Question: which of 9 crystals of space group Cmmm has a density of 10.9 g/cm³, within 0.2 g/cm³? The density is calculated for one candidate at a time, with revPBE in SIESTA 5.4.2.

Known mean atomic masses of the candidates:

| candidate | mean atomic mass (u) |
|---|---|
| Ir3WO8 | 74.04 |
| SnSiO4 | 35.13 |
| FeNiF4 | 31.75 |
| ZrSiO4 | 30.55 |
| Ti3NiSi8 | 35.58 |
| Co3NiSi8 | 38.35 |
| ZrHfCo4Si4 | 61.78 |
| TaWO4 | 71.46 |
| NaLaHf2O6 | 61.49 |

For crystals of space group Cmmm, earlier results link a higher mean atomic mass with a higher density in most cases. Candidates are picked with this in mind.

Run 1 is ZrHfCo4Si4. Result: 7.5 g/cm³. The result is below target. Next comes Ir3WO8, whose mean atomic mass is higher at 74.04 u, and it gives 10.9 g/cm³. Close enough to 10.9 g/cm³, so this crystal is the answer. Stopped after two runs.